## Tuning the volume per atom of Y2ZrO5 (C2/c) by biaxial strain in the (001) plane

At which biaxial strain in the (001) plane does the volume per atom of Y2ZrO5 (C2/c) reach 14.654 Å³, within 0.020 Å³? Calculations with PBE in SIESTA answer the question. Calculations are available only at 0, +0.75, +1.5 and +2.25 %.

The first run, at 0 %, gives 14.510 Å³.
So far the value is too low. It is known that stretching a crystal usually gives it more volume, and this points to +1.5 % as the next setting. The calculation there gives 14.722 Å³.
A linear estimate from the two latest runs gives about +1.02 %. Running at +0.75 %, the closest available setting, yields 14.613 Å³.
Since +0.75 % and +1.5 % are neighbouring settings whose results bracket the target of 14.654 Å³, and neither is within the tolerance, no setting fits. The best available is +0.75 %, giving 14.613 Å³. Joining the two results by a straight line suggests about +1.03 %.